Determination of the share of In replaced by Ga required for a target mean nearest-neighbour distance in InAs (zinc blende)

The share of In replaced by Ga at which the mean nearest-neighbour distance of InAs (zinc blende) reaches 2.6597 Å, within 0.0090 Å, was determined from PBEsol calculations performed with SIESTA. The search is limited to the values 0, 25, 50, 75 and 100 %, at which calculations can be performed.

The search was started at 50 %, where 2.5337 Å was found. The value was too low. To establish the direction of the change, a further run was carried out at 0 %, which gave 2.6544 Å. With this value, the target is reproduced within the tolerance, and the search was terminated.